### Finding a crystal with a set volume per atom among crystals that contain tin

Goal: find among 11 crystals that contain tin a crystal whose volume per atom is 18.4 Å³, within 0.7 Å³. Each candidate was calculated separately with r2SCAN in the unnamed plane-wave code.

For each candidate, the mean atomic mass was known beforehand:

```json
[
  {"candidate": "SiSn2 (P-3m1)", "mean atomic mass (u)": 89},
  {"candidate": "Si2Sn (antifluorite)", "mean atomic mass (u)": 58},
  {"candidate": "SnSiO4 (Cmmm)", "mean atomic mass (u)": 35},
  {"candidate": "Sn2S3 (P-3m1)", "mean atomic mass (u)": 67},
  {"candidate": "SnO2 (Cmce)", "mean atomic mass (u)": 50},
  {"candidate": "GeSn2 (P-3m1)", "mean atomic mass (u)": 103},
  {"candidate": "SnSe2 (CdI2 type)", "mean atomic mass (u)": 92},
  {"candidate": "ZrSnO4 (P-4m2)", "mean atomic mass (u)": 46},
  {"candidate": "Si3Sn (Fm-3m)", "mean atomic mass (u)": 51},
  {"candidate": "Ge7Sn (Amm2)", "mean atomic mass (u)": 78},
  {"candidate": "CoSn3 (Fm-3m)", "mean atomic mass (u)": 104}
]
```

Earlier results had shown that, for crystals that contain tin, the mean atomic mass and volume per atom mostly rise together, a higher mean atomic mass going with a larger volume per atom. This informed the choice. For SiSn2, the first candidate, the result was 29.9 Å³. Too high. The next candidate, Si3Sn, had a lower mean atomic mass of 51 u and came out at 18.0 Å³. The target was met by Si3Sn at 18.0 Å³.